## Search among crystals that contain titanium for a chosen formation energy

revPBE calculations in SIESTA 5.4.2 are used to find, among 10 crystals that contain titanium, one with a formation energy of -2.5786 eV/atom. A result within 0.0900 eV/atom counts as a match. Candidates are calculated one by one.

Below is the mean nearest-neighbour distance for every candidate. These values were calculated earlier.

```
candidate          mean nearest-neighbour distance (Å)
TiNiSiGe (Pmn2_1)                               2.4483
TiSi (Cmmm)                                     2.6471
TiN (zinc blende)                               2.0012
HfTiN2 (P4/mmm)                                 2.2157
ZrTiSi4 (Amm2)                                  2.5562
TiTaO4 (Cmmm)                                   2.0211
HfTiSi2Ge2 (F222)                               2.6706
HfTiSi2Ge2 (P2)                                 2.6378
TiPdPt2Si4 (Pm)                                 2.4931
TiRuO3 (R3c)                                    1.9829
```

Among crystals that contain titanium, those with a larger mean nearest-neighbour distance mostly have a higher formation energy. The search uses this as a guide. First candidate: HfTiSi2Ge2 (P2), with a formation energy of -0.4194 eV/atom. Too high. TiTaO4 is chosen next for its smaller mean nearest-neighbour distance of 2.0211 Å. The result is -2.8406 eV/atom. The value falls short. Moving to a larger mean nearest-neighbour distance, the next candidate is HfTiN2 (2.2157 Å). It gives -1.7761 eV/atom. Search closed without a match after three runs. The results so far and the search rule put the wanted mean nearest-neighbour distance between 2.0211 Å and 2.2157 Å. No untried candidate has a mean nearest-neighbour distance in that interval. The closest result was that of TiTaO4, at -2.8406 eV/atom.